Worked example: the biaxial strain in the (0001) plane at which Al4C3 (R-3m) reaches a given mean nearest-neighbour distance

Here the biaxial strain in the (0001) plane is varied until the mean nearest-neighbour distance of Al4C3 (R-3m) lies within 0.002 Å of 1.984 Å. Every run uses r2SCAN and the program VASP 6.6.1. We are restricted to the settings -3, -1.5, 0, +1.5 and +3 %, since runs are possible at these and at no others.

The first run, at 0 %, gives 1.961 Å. Our value is too low at this stage. Since stretching a crystal usually moves its atoms apart, the next setting to try is +1.5 %, and it gives 1.972 Å. A linear estimate from the last two runs puts the target at roughly +3.1 %. The nearest setting we can use is +3 %, and there the result is 1.983 Å. This is within the tolerance, so the search stops here.